Selecting among crystals that contain copper by density

Using PBE in CP2K 2026.2, we calculate the density of 16 crystals that contain copper one by one until a value of 3.5 g/cm³, within 0.4 g/cm³, is found.

For each candidate, the mean atomic mass is available in advance, as listed below.

\begin{tabular}{lrr}
\hline
candidate & structure & mean atomic mass (u) \\
\hline
Al2CuRh & P4/mmm & 55 \\
GaCuSi2O6 & C2/c & 29 \\
CuAgAu & I4mm & 123 \\
CuTe & zinc blende & 96 \\
NiCuRu2 & P3m1 & 81 \\
MgCu2Sn & P6\_3/mmc & 68 \\
CsCu2I3 & Cmcm & 107 \\
InCuO2 & R-3m & 53 \\
Ta2CoCuSn2 & P3m1 & 120 \\
Al2CuAu & P-3m1 & 79 \\
TaCu & P4/nmm & 122 \\
InCuSi2O6 & C2/c & 33 \\
InCuTe2 & C2/m & 108 \\
CuO & rock salt & 40 \\
AlGaCu2Te4 & I-4 & 92 \\
TlCu7O4 & P2/m & 59 \\
\hline
\end{tabular}

Earlier results for crystals that contain copper show that those with a higher mean atomic mass mostly have a higher density. This guides the choice of candidates.

For TaCu, the first candidate, the density comes out as 13.2 g/cm³.

Being above the target, the result calls for a lower mean atomic mass. The next candidate, GaCuSi2O6 at 29 u, gives 3.4 g/cm³.

This crystal meets the target, and no further candidates are examined.